Screening crystals that contain gallium for a chosen band gap

Here is a search problem. Which of these 10 crystals that contain gallium has a band gap of 0.241 eV to within 0.030 eV? We answer it with VASP at the optB86b-vdW level, one candidate after another. The atomic positions and cell shapes were taken from a relaxation with PBE+D3(BJ).

To guide the choice, we use the mean atomic mass, which is known for all candidates:

```
candidate,mean atomic mass (u)
Ga2TeSe (P-3m1),86.5
Ga4In4Se5S3 (P3m1),76.8
Ga3InSe2S2 (P3m1),68.3
GaTe (P6_3/mmc),98.7
GaInTeSe (P-6m2),97.8
GaInSe2 (Cm),85.6
Ga3InSe3S (P3m1),74.1
GaIn3TeSe3 (Cm),97.3
Ga4Cu4Se5S3 (P3m1),64.0
Ga4Tl4Se5S3 (P3m1),99.2
```

This trend holds for crystals that contain gallium in earlier results: a higher mean atomic mass mostly comes with a smaller band gap. It helps us decide which candidate to try. As a first try we take Ga2TeSe. The calculated band gap is 0.335 eV. Since the result exceeds the target, the next candidate has a higher mean atomic mass. This is GaIn3TeSe3 (97.3 u), which gives 0.231 eV. So this crystal is the one we were looking for.